### Tuning the minimum direct gap of CuAg2C3S3N3 (Cm) by biaxial strain in the (001) plane

This search varies the biaxial strain in the (001) plane for CuAg2C3S3N3 (Cm). The target is a minimum direct gap of 2.145 eV, give or take 0.010 eV. The calculations use PBEsol in the unnamed code. The runs are limited to 0, +1.2, +2.4 and +3.6 %.

We start at 0 %. The result is 2.331 eV. The first run sat at the edge of the available settings. Its value came out too high. All remaining candidates lie on one side, and +2.4 % is next. It yields 2.172 eV. The value moved toward the target but did not reach it. A run further on, at +3.6 %, gives 2.108 eV. Neither +2.4 % nor +3.6 % gives a result within the tolerance. Their results lie on either side of 2.145 eV. Of the two, +2.4 % comes closer, with 2.172 eV. A straight line through both results meets the target at about +2.9 %.